Among 9 crystals of space group Pm that contain silicon, one with a formation energy of -0.54 eV/atom within 0.04 eV/atom is sought. Candidates are calculated one after the other with rev-vdW-DF2 using CP2K. Values of the mean nearest-neighbour distance, obtained in earlier calculations, are available for all candidates and are given below.

| candidate | mean nearest-neighbour distance (Å) |
|---|---|
| PdPt3Si3Ge | 2.449 |
| Si3Sn4C | 2.323 |
| ZrHfSiGe | 2.633 |
| Si3Ge4C | 2.212 |
| HfTi3Si2Ge2 | 2.556 |
| Si2Ge3SnN8 | 1.813 |
| HfNb3Si2Ge2 | 2.569 |
| Ti5Pt3Si8 | 2.484 |
| HfTa3Si2Ge2 | 2.561 |

Earlier results for crystals of space group Pm that contain silicon show that those with a larger mean nearest-neighbour distance mostly have a lower formation energy. This tendency guides the choice of candidates here.

The search begins with HfTi3Si2Ge2, for which the calculation gives -0.67 eV/atom. Since the result falls short of the target, the next candidate is chosen with a smaller mean nearest-neighbour distance. This is Ti5Pt3Si8, with a mean nearest-neighbour distance of 2.484 Å, and its calculation yields -0.55 eV/atom. The deviation from the target lies within the tolerance. This crystal is accordingly the one sought, found after two runs.